The density of crystals that contain selenium and a search for a chosen value

Here we search 12 crystals that contain selenium for one whose density comes to 5.542 g/cm³ within 0.100 g/cm³. Calculations with PET-OMat-S in UPET are run for one candidate at a time.

The mean atomic mass is already known for every candidate and is listed in the table below.

```json
[
  {"candidate": "Al2GaCd3As3Se3", "structure": "Cm", "mean atomic mass (u)": 76.88},
  {"candidate": "Zn2Cd2TeSe3", "structure": "Fmm2", "mean atomic mass (u)": 90.01},
  {"candidate": "Cd3Pb3Se4S2", "structure": "P4mm", "mean atomic mass (u)": 111.57},
  {"candidate": "Mg2Zn3SeS4", "structure": "R3m", "mean atomic mass (u)": 45.20},
  {"candidate": "LiBiSe2", "structure": "R-3m", "mean atomic mass (u)": 93.47},
  {"candidate": "MgHfCu2Se4", "structure": "P-3m1", "mean atomic mass (u)": 80.72},
  {"candidate": "Ni5Se8", "structure": "C2/m", "mean atomic mass (u)": 71.17},
  {"candidate": "Ti2Pt2SeS7", "structure": "Cm", "mean atomic mass (u)": 65.77},
  {"candidate": "Hg7Te5Se2", "structure": "R3m", "mean atomic mass (u)": 157.15},
  {"candidate": "MnCdTeSe", "structure": "P3m1", "mean atomic mass (u)": 93.48},
  {"candidate": "KTiSe2", "structure": "R3m", "mean atomic mass (u)": 61.23},
  {"candidate": "SbSe", "structure": "NiAs type", "mean atomic mass (u)": 100.37}
]
```

To choose among the candidates, we relied on a trend seen in earlier results for crystals that contain selenium: a higher mean atomic mass mostly goes with a higher density.

We begin the search with KTiSe2 and obtain a density of 4.142 g/cm³. That is too low. The next candidate should have a higher mean atomic mass, so we choose MnCdTeSe, with 93.48 u, and obtain 6.364 g/cm³. A linear estimate from the last two results points to a mean atomic mass of roughly 81.55 u. Among the crystals not yet calculated, MgHfCu2Se4 is nearest at 80.72 u, and we obtain 5.581 g/cm³. This is the crystal we were looking for, so the search ends here after three runs.